Screening crystals that contain oxygen by minimum direct gap

To find which of 14 crystals that contain oxygen comes within 0.200 eV of a minimum direct gap of 5.952 eV, I ran HSE06@PBE in GPAW 26.7.0 for one candidate at a time. Structure relaxation was done earlier, with PBEsol.

The table gives the known mean atomic mass of each candidate.

\begin{tabular}{lr}
\hline
candidate & mean atomic mass (u) \\
\hline
Li2HfWO6 (P4/m) & 47.2 \\
SiO2 (P2\_1) & 20.0 \\
Nb2Cd2O7 (Fd-3m) & 47.5 \\
YTaGe2O6 (P4/mmm) & 51.1 \\
TaAlGe2O6 (Fm-3m) & 44.9 \\
Y2TaNbO8 (Pnc2) & 48.3 \\
CdSi2SnO7 (C2) & 36.3 \\
CO2 (P6\_422) & 14.7 \\
Ge2OF5 (C2/m) & 32.0 \\
SnO2 (P6\_322) & 50.2 \\
NaYSO (P3m1) & 40.0 \\
Mg2ZnO3 (P-3m1) & 27.0 \\
SiGeO4 (P-6m2) & 27.5 \\
ZrHfPb2O6 (P4/mmm) & 78.0 \\
\hline
\end{tabular}

Earlier results for crystals that contain oxygen point to a rule that holds for most of them: a higher mean atomic mass goes with a smaller minimum direct gap. The candidates were picked on that basis. First candidate: ZrHfPb2O6, giving 3.511 eV. Too low. I moved to a lower mean atomic mass with SnO2 (50.2 u), which gives 3.802 eV. That is too low, so the next candidate has a lower mean atomic mass: SiGeO4, at 27.5 u. It gives 5.825 eV. So this crystal is the one that was wanted, and no further candidates need to be checked.